Calculations with PBE+SOC in VASP 6.6.1 are used, one candidate at a time, to find which of 8 crystals of two elements reaches a bulk modulus of 65 GPa, allowing 2 GPa. For each candidate the mean nearest-neighbour distance is already known from earlier calculations, and these values are collected in the following table.

```json
[
  {"candidate": "Al3In", "structure": "Cu3Au type", "mean nearest-neighbour distance (Å)": 3.006},
  {"candidate": "MgO", "structure": "rock salt", "mean nearest-neighbour distance (Å)": 2.123},
  {"candidate": "GeSe", "structure": "rock salt", "mean nearest-neighbour distance (Å)": 2.833},
  {"candidate": "MgSe", "structure": "rock salt", "mean nearest-neighbour distance (Å)": 2.753},
  {"candidate": "Al3Ni", "structure": "Cu3Au type", "mean nearest-neighbour distance (Å)": 2.720},
  {"candidate": "MgTe", "structure": "rock salt", "mean nearest-neighbour distance (Å)": 2.988},
  {"candidate": "GeS", "structure": "rock salt", "mean nearest-neighbour distance (Å)": 2.718},
  {"candidate": "MgS", "structure": "rock salt", "mean nearest-neighbour distance (Å)": 2.612}
]
```

Within crystals of two elements, previous results suggest that a larger mean nearest-neighbour distance usually comes with a lower bulk modulus, so the mean nearest-neighbour distance serves as a guide.

Starting with GeSe, the calculation gives 59 GPa. The value is too low, which points to a smaller mean nearest-neighbour distance. The next choice, MgSe at 2.753 Å, yields 61 GPa. The last two results, taken on a straight line, point to a mean nearest-neighbour distance of about 2.593 Å, so MgS is chosen, whose mean nearest-neighbour distance of 2.612 Å is closest among those left. It gives 75 GPa. A straight line through the last two results puts the target at a mean nearest-neighbour distance of about 2.713 Å. Of the candidates left, GeS comes nearest, at 2.718 Å, and gives 65 GPa. The result lies within the allowed deviation from the target, and this crystal ends the search.